# Identifying a crystal of specified longitudinal speed of sound among crystals that contain titanium

Among 12 crystals that contain titanium, one with a longitudinal speed of sound within 0.2 km/s of 9.0 km/s is sought. Calculations are performed with LDA in GPAW for a single candidate at a time. For each candidate, the mean nearest-neighbour distance is available from earlier calculations. The values are as follows.

```
candidate         structure  mean nearest-neighbour distance (Å)
TiTaMo2             Heusler                                2.716
Ba2TiSnO6             Fm-3m                                2.144
TiRhSb         half-Heusler                                2.608
TiTaAl6                Cmmm                                2.672
Ti3Hg            Cu3Au type                                2.853
TiB               rock salt                                2.228
Ba2ZrTiO6             Fm-3m                                2.154
Sr2TiSnO6             Fm-3m                                2.106
PbTiO3     cubic perovskite                                2.105
TiSiO4                F-43m                                1.650
TiGaNi2             Heusler                                2.492
CaTiO3     cubic perovskite                                2.063
```

In earlier results for crystals that contain titanium, the crystals with a larger mean nearest-neighbour distance mostly have a lower longitudinal speed of sound. The search makes use of this. The search begins with PbTiO3, which gives 6.4 km/s. The value is below the target. A smaller mean nearest-neighbour distance is therefore sought, and TiSiO4 (1.650 Å) is calculated next, giving 9.1 km/s. The search among the crystals is therefore complete, with this crystal meeting the target of 9.0 km/s.